At which biaxial strain in the (0001) plane does the band gap of CdCl2 (R-3m) reach 3.967 eV, to within 0.010 eV? Calculations with r2SCAN+D3(BJ) in GPAW 26.7.0 can answer that. The atoms sit where a prior relaxation with PBE+D3(BJ) placed them. The calculations can only be run at a fixed set of settings: -1, 0, +1 and +2 %.

To begin with, a calculation at +2 % yields 3.880 eV. A shortfall at the very edge of the range tells us where not to look. The search therefore continues on the one remaining side with +1 %, which returns 3.965 eV. With that, the target of 3.967 eV is met within the tolerance after two runs.